This record asks which of 12 crystals of space group C2 has a mean nearest-neighbour distance of 2.7410 Å, to within 0.0300 Å. The mean nearest-neighbour distance is calculated for one candidate at a time with r2SCAN in VASP.

The candidates and their previously known mean atomic mass are listed here.

```
candidate         mean atomic mass (u)
Zn2Ge2AsP3                          55
Cu2HgSnTe4                         120
LaYSi2O7                            36
Y2ScIn3N6                           54
Al2In3Sb5                          101
B5As2P3                             30
Zn4Hg2Te4SeS                       107
Cd2Cu2Ag2GeSnSe8                    87
Ge2SnS6                             51
Rb3NaH4                             35
YSc4Al4GaN10                        29
CaAlInTe2S2                         72
```

Among crystals of space group C2, a higher mean atomic mass has mostly gone with a larger mean nearest-neighbour distance in earlier results. The search used this as a guide.

First candidate: Zn2Ge2AsP3, 2.3515 Å.

With the result too low, the next choice is Al2In3Sb5, which has a higher mean atomic mass (101 u). The calculation gives 2.7238 Å.

This crystal is therefore the one sought, and the search ends here.